Selecting from crystals that contain niobium by density

Goal: among 10 crystals that contain niobium, find one with a density of 4.74 g/cm³ within 0.20 g/cm³. Each candidate is calculated in turn with PBE using VASP 6.6.1.

Listed below: the known mean atomic mass of all candidates.

| candidate | structure | mean atomic mass (u) |
|---|---|---|
| Sr4Ti2NbSnO12 | I4/mmm | 42.49 |
| HfNbSi2O8 | P-4m2 | 37.96 |
| CaZrNb2O8 | C2 | 37.09 |
| Hf3Ta2NbC6 | C2/m | 88.53 |
| K3NaTa2Nb2O12 | P-4m2 | 44.00 |
| CaNb2Se6 | P4_2/mnm | 77.75 |
| NbMoN2 | P6_3/mmc | 54.22 |
| Ta2NbSiO8 | P-4m2 | 50.91 |
| Li2NbAsO6 | R-3 | 27.77 |
| ZrHf3Nb2N6 | P3m1 | 74.71 |

For crystals that contain niobium, a higher mean atomic mass has mostly gone with a higher density in earlier results. The choice is guided by that.

1. With CaZrNb2O8 as the starting point, the result is 5.12 g/cm³.
2. Above target, so the search moves to a lower mean atomic mass: Li2NbAsO6 at 27.77 u gives 4.67 g/cm³.

The search ends here, after two runs: this crystal meets the target, 4.74 g/cm³.